Among 9 crystals of three elements, which one reaches a minimum direct gap of 5.598 eV, within 0.100 eV? Calculations with PBEsol in Quantum ESPRESSO go through them one at a time. The structures used here had been relaxed beforehand with a different method, PBE.

For every candidate, the mean atomic mass is known in advance, as the table shows.

| candidate | mean atomic mass (u) |
|---|---|
| MgCO3 (R-3c) | 17 |
| ScGa3O6 (Cm) | 35 |
| YGaN2 (R-3m) | 47 |
| MgZn2O3 (Cmc2_1) | 34 |
| Zn6Se5S (P3m1) | 68 |
| GaInS3 (R-3) | 56 |
| YTaO4 (I-4m2) | 56 |
| GaAlSb2 (P-4m2) | 85 |
| GeSnO4 (Cmmm) | 43 |

Previous results for crystals of three elements point to a simple pattern. Where the mean atomic mass is higher, the minimum direct gap is mostly smaller, and the search follows that. First up is YGaN2, which gives 1.640 eV. Since the value falls short, we turn to MgCO3, with a lower mean atomic mass of 17 u. The result is 5.569 eV. This is the crystal we were looking for, found after two runs.